Matching a wanted maximum zone-centre phonon frequency without LO shift among crystals that contain vanadium

Which of 12 crystals that contain vanadium has a maximum zone-centre phonon frequency without LO shift of 734.0 cm⁻¹, within 30.0 cm⁻¹? We calculate the maximum zone-centre phonon frequency without LO shift for one candidate at a time, with PBE in the unnamed plane-wave code. Earlier calculations have already provided the mean nearest-neighbour distance of every candidate:

| candidate | structure | mean nearest-neighbour distance (Å) |
|---|---|---|
| V2O5 | R-3m | 1.670 |
| Li2TaVO6 | R3 | 1.860 |
| VBC2 | R3m | 1.741 |
| VSi | Cmmm | 2.482 |
| VO2 | rutile | 1.922 |
| Hf2V2WMo | C2/m | 2.768 |
| TaVO5 | Pmn2_1 | 1.788 |
| NbVN2 | P6_3/mmc | 2.118 |
| V3Bi3N8 | Pm | 1.942 |
| TiVW2 | P2/m | 2.661 |
| VCu3S4 | P-43m | 2.252 |
| TiVW2O8 | Immm | 1.965 |

In earlier results for crystals that contain vanadium, the maximum zone-centre phonon frequency without LO shift is mostly lower where the mean nearest-neighbour distance is larger. This is used to pick candidates.

The first calculation, for V3Bi3N8, gives 911.8 cm⁻¹. This is too high, so next is a crystal with a larger mean nearest-neighbour distance: VCu3S4, with 2.252 Å. It gives 436.4 cm⁻¹. A straight line through the last two results meets the target at a mean nearest-neighbour distance of about 2.058 Å, so we calculate NbVN2, the nearest remaining at 2.118 Å, and get 620.2 cm⁻¹. Linear estimate from the last two results: mean nearest-neighbour distance about 2.035 Å. Nearest remaining: TiVW2O8, with 1.965 Å, giving 715.7 cm⁻¹. That matches the target of 734.0 cm⁻¹, so this crystal is the one sought. The search ends after four runs.